Search over strain along [0001] under uniaxial stress for TaNbC (P3m1): the uniaxial stress should come to 3.75 GPa within 0.90 GPa. Calculations: PET-OMAD-S, UPET 0.3.1. The available settings are -3, -1.5, +1.5 and +3 %, and no runs can be made at other values.

Initial setting +3 % gives 8.42 GPa.

So far the result is too high. Because more stretching needs more tensile stress, the search moves to +1.5 %. The result there is 4.36 GPa. That is near enough to 3.75 GPa, so the search ends after two runs.